Target: a mean nearest-neighbour distance of 3.0569 Å for SrCa2As2 (P-3m1), within 0.0050 Å. The setting varied is biaxial strain in the (0001) plane, and each run uses mBEEF in VASP. Runs can be performed only at -2.4, -1.2, 0, +1.2 and +2.4 %.

At 0 %, the first result is 3.0059 Å. So far the value is too low. It is known that stretching a crystal usually moves its atoms apart. Accordingly, +2.4 % is tried next and gives 3.0573 Å. This is within the tolerance, so the search ends.